**Finding the biaxial strain in the (0001) plane that gives AlGa3O6 (R3) a chosen band gap**

At which biaxial strain in the (0001) plane does the band gap of AlGa3O6 (R3) come to 5.01 eV, within 0.03 eV? We determine this with PBE0@PBE in GPAW. We use crystal structures that were relaxed beforehand with PBE. Only the settings -1, 0, +1 and +2 % are open to calculation.

The first run, at 0 %, gives 5.40 eV. This lies above the target, and a single run does not show which way to go, so we make a second run at -1 %, which gives 5.58 eV. The last two runs, joined by a straight line, point to about +2.2 %. At +2 %, the nearest available setting, the result is 4.99 eV. The result meets the target within the tolerance, and the search stops after three runs.